At which biaxial strain in the (100) plane does the volume per atom of HfWO5 (Pmn2_1) reach 14.62 Å³, within 0.04 Å³? To answer this, we ran MACE-MPA-0 calculations in MACE. We only have calculations at -1, 0, +1 and +2 %, so those are the settings to choose from.

At +2 %, the first result is 15.14 Å³. The value so far is too high. Since stretching a crystal usually gives it more volume, the next setting to try is +1 %, which gives 14.93 Å³. That moved toward the target but fell short, so we continue to 0 % and get 14.73 Å³. A straight line through the last two runs reaches the target at about −0.6 %. The nearest available setting is −1 %, which gives 14.54 Å³. The search ends without a match. The target of 14.62 Å³ falls between the results for −1 % and 0 %, two neighbouring settings, and neither comes close enough. The nearest is −1 % at 14.54 Å³, and a linear estimate puts the target at about −0.6 %.